### Tuning the density of states near the Fermi level of Sc2C (CdI2 type) by share of C replaced by Ge

For Sc2C (CdI2 type), the share of C replaced by Ge is sought at which the density of states near the Fermi level equals 0.872 states/eV per atom to within 0.002 states/eV per atom. The calculations employ optB86b-vdW and were run in VASP. Prior to these calculations, the crystal structures had been relaxed with r2SCAN. Runs are possible at 0, 5.56, 11.11 and 25 % and at no other settings.

The initial run was made at 5.56 % and produced 0.866 states/eV per atom.

The value falls short of the target, but from one run it cannot be told which way to go. A second calculation at 11.11 % was carried out for this reason and yielded 0.876 states/eV per atom. No setting meets the tolerance. The neighbouring settings 5.56 % and 11.11 % give results on either side of the target of 0.872 states/eV per atom, but neither lies close enough to it. The closer of the two is 11.11 %, at 0.876 states/eV per atom. Linear interpolation between the two results places the target at approximately 8.9 %.